Sought is the crystal among 11 crystals that contain indium with a band gap of 5.42 eV, within 0.10 eV. The band gap is calculated one candidate at a time with HSE06@PBE in GPAW. The calculations were based on structures previously relaxed with r2SCAN.

The candidates are listed with their known mean atomic mass.

\begin{tabular}{lrr}
\hline
candidate & structure & mean atomic mass (u) \\
\hline
GaInO3 & R-3 & 46.51 \\
AlInAs2 & I-42d & 72.91 \\
AlInS3 & Cm & 47.60 \\
Al3InO6 & R3 & 29.18 \\
Al3InS6 & Cm & 38.81 \\
NaSrIn3P4 & P-43m & 64.33 \\
ZnIn2S4 & spinel & 60.47 \\
Al5InSb5As & Pm & 77.79 \\
Ba4NbInO8 & C2/m & 63.22 \\
KInS2 & R-3m & 54.51 \\
In2O3 & R-3 & 55.53 \\
\hline
\end{tabular}

The choice is guided by a trend seen in earlier results for crystals that contain indium: as the mean atomic mass rises, the band gap mostly falls.

A band gap of 3.28 eV is obtained for GaInO3, the first candidate. Too low. A lower mean atomic mass is chosen next, that of Al3InO6 (29.18 u), which yields 5.47 eV. The search among the crystals ends here, since this one fulfils the condition.